### Locating a chosen ionisation energy among films that contain selenium

We ask which of 14 films that contain selenium has an ionisation energy of 4.72 eV, within 0.06 eV. We compute the ionisation energy for one candidate at a time with PBEsol in PySCF 2.15.1. Structural relaxation preceded these calculations and used PBE.

Earlier calculations give the band gap of each candidate, as listed below.

\begin{tabular}{lrrr}
\hline
candidate & crystal structure & film & band gap (eV) \\
\hline
Cs3RbAg2Au6Se6(010) & – & 11 Å, Ag at the surface & 0.9 \\
Pb5Se4S(010) & Immm & 12.4 Å & 1.0 \\
In2CdSe4(101) & I-42m & 10.6 Å & 0.9 \\
Cd2SeS(11-20) & P3m1 & 8.6 Å & 1.7 \\
KSbSe2(001) & P2/c & 6.3 Å & 1.0 \\
BiSeI(010) & Pnma & 8.4 Å & 1.8 \\
BaAg2SnSe4(001) & I222 & 8.6 Å & 0.9 \\
Sn2Pb3Se3S2(11-20) & R-3m & 6.4 Å & 0.2 \\
Cd3Te2Se(010) & Imm2 & 13.8 Å & 1.0 \\
Pb3SeS2(11-20) & P-3m1 & 4.3 Å & 1.6 \\
CdSe(110) & zinc blende & 4.4 Å & 2.0 \\
GeSn2Te2Se(11-20) & P3m1 & 8.7 Å & 0.7 \\
CsRbAu2Se2(010) & – & 11 Å, Rb at the surface & 1.4 \\
Zn2SeS(10-10) & P6\_3mc & 3.4 Å & 2.2 \\
\hline
\end{tabular}

The choice of candidates follows a trend in earlier results for films that contain selenium. There, a larger band gap mostly comes with a higher ionisation energy. Cd3Te2Se(010) is calculated first. The result is 5.28 eV. The value lies above the target, so we move to a smaller band gap. Sn2Pb3Se3S2(11-20) has 0.2 eV and gives 4.35 eV. The last two results define a straight line. It meets the target at a band gap of roughly 0.5 eV. We take GeSn2Te2Se(11-20) (0.7 eV), the nearest candidate left, and obtain 4.75 eV. It matches 4.72 eV within the tolerance. The search ends after three runs.